Which of 12 crystals that contain sulfur has a density of 4.16 g/cm³, within 0.10 g/cm³? We calculated the density with PET-OMAD-S in UPET, one candidate at a time. The candidates and their previously known mean atomic mass are as follows.

```
candidate          mean atomic mass (u)
Mg8Te3Se4S (R-3m)                 57.82
ZnAlPS (R3m)                      38.85
AgAuHgSiS4 (I-4)                  82.72
WS2O (P4/mmm)                     65.99
CaGa2S4 (Cccm)                    43.97
RbCd2AsS (I-4m2)                  83.45
Al2Ga2Se3S3 (Cm)                  52.65
Sc4SeS3 (Pm-3m)                   44.37
ZnHgSiSe2S2 (C2)                  73.73
CsBiS2 (R-3m)                    101.50
Na2LiY3S6 (C2/m)                  42.67
Na2In2Se3S (Cm)                   68.07
```

Earlier results establish a tendency within crystals that contain sulfur: those with a higher mean atomic mass mostly have a higher density. The candidates were chosen with this in mind.

1. The calculation for Mg8Te3Se4S, taken first, gives 4.38 g/cm³.
2. With the value above the target, the search moved to Sc4SeS3, a crystal with a lower mean atomic mass (44.37 u), which gives 4.16 g/cm³.

As this value matches the target within the tolerance, the search ends with this crystal, after two runs in total.